## Searching crystals that contain barium for a chosen formation energy

Calculations with PBE+D3 in CP2K are used to find which of 8 crystals that contain barium has a formation energy of −0.359 eV/atom. Candidates are taken one by one, and a deviation of up to 0.060 eV/atom is accepted. The table below gives the mean atomic mass of each candidate, known in advance.

| candidate | mean atomic mass (u) |
|---|---|
| Ba2BiSbO6 (R-3) | 70.14 |
| BaCd3O4 (Pm-3m) | 67.32 |
| BaHg (CsCl type) | 168.96 |
| BaAu2 (P6/mmm) | 177.09 |
| Ba3SrHg2Bi4 (Cm) | 173.67 |
| BaAu2Se2 (I4/mmm) | 137.84 |
| Cs2BaPbCl6 (P4/mmm) | 82.30 |
| BaTl2 (P6/mmm) | 182.03 |

The search relies on a trend seen in earlier results for crystals that contain barium. Those with a higher mean atomic mass mostly have a higher formation energy. The search starts with BaHg, which gives −0.508 eV/atom. Since the value is too low, BaTl2 is chosen next for its higher mean atomic mass, 182.03 u. It gives −0.391 eV/atom. That settles it: this is the crystal that was looked for.